The task is to find the pressure at which Ni2SnBi (P-6m2) has a volume per atom of 17.80 Å³, to within 0.10 Å³. The calculations use r2SCAN in the unnamed code. Keep in mind that runs are possible only at 0, 4, 8 and 16 GPa.

The starting run at 0 GPa comes out at 18.05 Å³. At this point the value is too high. Recall that pressure lowers the volume per atom. Following this, we move to 8 GPa, which gives 16.98 Å³. The target lies between the results at 0 GPa and 8 GPa, so we try 4 GPa, which lies between them. It gives 17.47 Å³. Here the search ends without a match. The results for 0 GPa and 4 GPa lie on either side of 17.80 Å³, and both are outside the tolerance. The better of the two is 0 GPa, at 18.05 Å³. Linear interpolation puts the target at about 1.7 GPa.